The biaxial strain in the (010) plane at which the minimum direct gap of Sr4ZrTi3O12 (Pmmm) reaches 2.03 eV, within 0.01 eV, is sought by calculations with PBE in CP2K 2026.2. All calculations were performed on structures relaxed with r2SCAN. No settings other than -0.5, 0, +0.5 and +1 % were considered in the runs.

At 0 %, the first run yields 2.11 eV. This is too high, and the direction of the required change is not known from one run, so a second run is made at +1 %. It gives 2.03 eV. The target is thus met within the tolerance after two runs.